# Searching films with (0001) faces for a target ionisation energy

The task is to find, among 10 films with (0001) faces, a crystal with an ionisation energy of 7.155 eV, to within 0.200 eV. Each candidate is calculated separately with PBE in CP2K 2026.2. Before the calculations, each structure was relaxed using PBEsol. Known values of the band gap from earlier calculations are given for all candidates in the table below.

| candidate | crystal structure | film | band gap (eV) |
|---|---|---|---|
| GeO2(0001) | P3_221 | 19.0 Å | 3.40 |
| ScGa3O6(0001) | – | 9 Å, Sc at the surface | 2.65 |
| AlGaO3(0001) | R-3 | 17.7 Å | 3.83 |
| GaInO3(0001) | R-3 | 9.4 Å | 1.91 |
| YGa3O6(0001) | – | 9 Å, Y at the surface | 1.66 |
| Sn3N4(0001) | P6_3/m | 3.4 Å | 1.22 |
| Si3N4(0001) | – | 7 Å, N at the surface | 1.95 |
| Sc2O3(0001) | P-3m1 | 5.5 Å | 3.98 |
| Sr3GaN3(0001) | P6_3/m | 13.4 Å | 0.72 |
| AlGa3O6(0001) | – | 9 Å, Al at the surface | 3.11 |

Among films with (0001) faces, a larger band gap has mostly gone with a higher ionisation energy in earlier results. The search uses this to choose candidates. For GeO2(0001), the first candidate, the calculation gives 8.367 eV. The result exceeds the target. We pick a crystal with a smaller band gap, ScGa3O6(0001) at 2.65 eV, and obtain 3.867 eV. Drawing a straight line through the last two results gives a band gap of about 3.20 eV for the target. Next, then, is AlGa3O6(0001) (3.11 eV), with 6.979 eV. With this result the target of 7.155 eV is met, and the search among the crystals is complete.